**Density of Sn (I4_1/amd) as a function of biaxial strain in the (001) plane**

Task: find the biaxial strain in the (001) plane at which Sn (I4_1/amd) has a density of 7.156 g/cm³, within 0.010 g/cm³. The runs use r2SCAN in the unnamed plane-wave code. Runs are possible only at -1, 0, +1 and +2 %.

The first run is at +1 %. It gives 7.056 g/cm³. The current value is too low. Physics tells us that stretching a crystal usually lowers its density. This points to -1 %, which gives 7.251 g/cm³. From the last two runs, a straight line puts the target at about 0.0 %. The nearest setting is 0 %. There we get 7.152 g/cm³. That is close enough. The search took three runs.